Using PBEsol in GPAW, I searched for the thickness of a film with (110) faces at which TiRu (CsCl type) has a work function of 4.681 eV, within 0.008 eV. Structures came from an earlier relaxation with LDA. Keep in mind that calculations could only be done for 6.4, 8.6, 10.7 and 12.8 Å.

A first run at 10.7 Å yields 4.579 eV. The result falls short, but one point can't tell which way to move. At 12.8 Å, the second run gives 4.529 eV. That step went the wrong way, so the next run is at 8.6 Å, on the other side. It gives 4.645 eV. Right direction, not far enough. Going further to 6.4 Å gives 4.684 eV. Close enough: the result is within tolerance, and four runs were needed in total.